The question here is which of 13 films with (110) faces has a minimum direct gap of 1.23 eV, within 0.10 eV. The minimum direct gap was calculated with PBE in CP2K 2026.2, for one candidate at a time. For each candidate, the mean nearest-neighbour distance is already known from earlier calculations, as listed below.

```
candidate        crystal structure                     film  mean nearest-neighbour distance (Å)
Ge6P2N4O3(110)                   –    9 Å, P at the surface                                1.853
SiO2(110)                   rutile                    6.0 Å                                1.710
BN(110)                zinc blende                    6.4 Å                                1.515
AlP(110)               zinc blende                   11.7 Å                                2.358
Cs2PtBr4F2(110)                  –    8 Å, F at the surface                                2.530
BAs(110)               zinc blende                   13.5 Å                                2.064
AlSb(110)              zinc blende                   11.0 Å                                2.685
SrCa2Br2F4(110)                  –  10 Å, Br at the surface                                2.518
HfSnS4(110)                   Imma                    7.8 Å                                2.468
AgInTe2(110)                 I-42d                    9.3 Å                                2.793
SiGeO4(110)                 I4_1md                    4.3 Å                                1.756
CdSe(110)              zinc blende                    8.8 Å                                2.644
Ge2N2O(110)                      –    9 Å, N at the surface                                1.788
```

The choice is guided by earlier results for films with (110) faces: those with a larger mean nearest-neighbour distance mostly have a smaller minimum direct gap.

Starting with SiGeO4(110), we obtain a minimum direct gap of 2.85 eV. Too high a value calls for a larger mean nearest-neighbour distance. The next candidate is AlP(110), at 2.358 Å, and it gives 1.72 eV. A linear estimate from the last two results places the target near a mean nearest-neighbour distance of 2.619 Å. The closest remaining candidate is CdSe(110), at 2.644 Å, which gives 1.39 eV. From the last two results, a straight line suggests a mean nearest-neighbour distance of about 2.783 Å. The nearest candidate still available is AgInTe2(110), with 2.793 Å, and its result is 1.00 eV. Fitting a straight line to the last two results gives a mean nearest-neighbour distance of about 2.705 Å for the target. The next candidate is AlSb(110) (2.685 Å), the nearest one remaining, which gives 1.21 eV. That matches the target of 1.23 eV, so this is the crystal sought, found after five runs.